## Finding the thickness of a film with (10-10) faces that sets the mean nearest-neighbour distance of AlP (wurtzite)

The target is a mean nearest-neighbour distance of 2.332 Å for AlP (wurtzite), with a tolerance of 0.002 Å. The thickness of a film with (10-10) faces is varied, and each setting is calculated with PET-OMAD-S in UPET. Only the values 6.7, 10, 13.4 and 16.7 Å can be sampled in the calculations.

At 16.7 Å, the first run gives 2.339 Å. Run one used the outermost setting, and the value came out too high. The remaining settings are all on one side. The search moved to 10 Å. This run gave 2.321 Å.

The results at 10 Å and 16.7 Å bracket the target. A run at 13.4 Å, between them, gives 2.332 Å. The value is within the tolerance. No further runs are needed. The search took three runs.